We looked for the pressure at which SiGeSn2O8 (Cmmm) has a minimum direct gap of 1.78 eV, to within 0.02 eV, using PBEsol in VASP. Calculations could be set up at 0, 2, 4 and 8 GPa and at no other settings.

The search began at 4 GPa. The result was 1.60 eV.

Too low. With only one point the direction was unclear, so we ran a second calculation at 0 GPa, which gave 1.40 eV.

The last two runs, joined by a straight line, pointed to about 7.6 GPa. The next run was at 8 GPa, the nearest available setting, and gave 1.79 eV.

The value was within the tolerance, so we stopped after three runs.